The task is to find the biaxial strain in the (010) plane at which BiPO4 (Cmcm) has a density of 6.158 g/cm³, within 0.010 g/cm³. I use PBEsol calculations in Quantum ESPRESSO for it. Keep in mind that the setup allows 0, +0.75, +1.5 and +2.25 % and nothing else.

I start at 0 % and get 6.335 g/cm³.

The value so far is too high. Since stretching a crystal usually lowers its density, I move to +0.75 %, which gives 6.263 g/cm³.

From the last two runs, a linear estimate gives about +1.84 %. The nearest available setting is +1.5 %, and there I get 6.193 g/cm³.

The last step goes the right way but not far enough, so I move on to +2.25 %. It gives 6.125 g/cm³.

Although 6.158 g/cm³ falls between the results for the neighbouring settings +1.5 % and +2.25 %, neither of them comes within the tolerance, so the search ends without a match. Of the two, +2.25 % comes closest with 6.125 g/cm³, and interpolating linearly between them puts the target near +1.89 %.